Suppose we need a crystal with a volume per atom of 32.80 Å³, within 0.90 Å³, and we have 11 crystals of space group Imm2 to choose from. The volume per atom is calculated with r2SCAN in the unnamed plane-wave code, one candidate at a time.

The following table lists the candidates together with their mean atomic mass, which is already known.

```
candidate    mean atomic mass (u)
Mg2CdHg2Te5                120.02
ZnCd4Te5                   115.30
ZnCd2O3                     56.37
GaIn2Sb3                   110.77
TaSi4Ge4C                   59.58
TaWN2                       98.20
Al3Sb2P                     59.24
Zn3Hg2Se5                   99.22
ZrV2CN2                     38.86
Mg2ZnCd2S5                  49.91
Mg5TeSe3S                   51.81
```

Earlier work on crystals of space group Imm2 shows a trend that helps here, since a higher mean atomic mass tends to come with a larger volume per atom. Following this trend, we can pick the next candidate more sensibly.

A first calculation for TaWN2 gives 10.46 Å³.

This is too low, so we next try a crystal with a higher mean atomic mass: ZnCd4Te5, whose mean atomic mass is 115.30 u. It gives 33.82 Å³.

From a linear estimate based on the last two results, the target lies at a mean atomic mass of about 114.55 u. Among those left, GaIn2Sb3 is nearest (110.77 u) and gives 32.98 Å³.

This crystal therefore meets the target of 32.80 Å³ within the tolerance, and the search stops after three runs.